The aim was to find the share of Ca replaced by Sr for which the lattice parameter c of CaGaGeH (P3m1) equals 4.866 Å to within 0.010 Å. To this end, PBEsol calculations were run with the unnamed code. No runs can be carried out except at 0, 33.3, 66.7 and 100 %.

Initially, 66.7 % was used, and 4.803 Å was obtained.

The first value lies below the target. To establish which way to proceed, a second run was carried out at 0 %. The result was 4.656 Å.

The last two results, joined by a straight line, place the target at about 95 %. At 100 %, the nearest setting available, 4.864 Å was obtained.

The target of 4.866 Å is thus met within the tolerance, and the search is ended after three runs.

The runs are summarized below in chronological order.

```json
[
  {"share replaced (%)": 66.7, "c (Å)": 4.803},
  {"share replaced (%)": 0, "c (Å)": 4.656},
  {"share replaced (%)": 100, "c (Å)": 4.864}
]
```